The strain along [0001] under uniaxial stress at which the band gap of Mo2SeS3 (P3m1) reaches 0.502 eV, within 0.009 eV, is sought. It is determined by calculations with PBE in FLEUR. The calculations were performed on structures previously relaxed at the PBE+D3(BJ) level. Runs are limited to the following settings: -3, -2, -1 and 0 %.

The first run, at 0 %, gives 0.684 eV.

The first run was made at an extreme of the available settings, and the value obtained was too high. Only the settings on one side therefore remain, and -1 % is taken next. It gives 0.626 eV.

A straight line through the last two runs reaches the target at about -3.1 %. The nearest available setting, -3 %, gives 0.506 eV.

With this result inside the tolerance, the search is complete after three runs.